Calculations with EAM in LAMMPS were run to find the biaxial strain in the (100) plane that brings the maximum zone-centre phonon frequency without LO shift of NiCu (P4/mmm) to 246 cm⁻¹, within 2 cm⁻¹. Only the following settings are available for the runs: 0, +1.5, +3 and +4.5 %.

At 0 %, the first run gives 277 cm⁻¹. A value that is too high, from a first run at an extreme setting, leaves settings on one side only. Next in line was +1.5 %, which gave 262 cm⁻¹. Drawing a straight line through the last two results puts the target near +3.1 %, so the next run is at +3 %. It gives 246 cm⁻¹. Since the result falls within the tolerance of the target, the search ends.